I wanted to find the share of Zr replaced by Ta at which the bulk modulus of ZrB2 (P6/mmm) reaches 258.4 GPa, within 2.0 GPa, using PET-OMAD-S calculations in UPET. My runs are restricted to a fixed set of settings, namely 0, 33.3, 66.7 and 100 %.

Starting point: 0 %, result 221.0 GPa.

I started at the end of the available range and got a value that was too low. That leaves only the settings on one side, and I continued with 66.7 %, which gave 257.6 GPa. The result lies within the tolerance of the target, so no further runs are needed.